### Finding the biaxial strain in the (010) plane that sets the mean nearest-neighbour distance of SiGe5N8 (Pm)

This search looks for the biaxial strain in the (010) plane at which the mean nearest-neighbour distance of SiGe5N8 (Pm) comes to 1.823 Å, within 0.001 Å. Each run uses PET-OMat-S in UPET 0.3.1. Only the values -0.75, 0, +0.75 and +1.5 % can be sampled in the calculations.

At 0 %, the first run gives 1.819 Å.

The value so far is too low. We know that stretching a crystal usually moves its atoms apart. The next run therefore used +0.75 %. It gave 1.825 Å.

No setting meets the target. The settings 0 % and +0.75 % are neighbours, and the target of 1.823 Å lies between their results. Neither result is within the tolerance. The closest is +0.75 %, with 1.825 Å. A straight line between the two results reaches the target at about +0.50 %.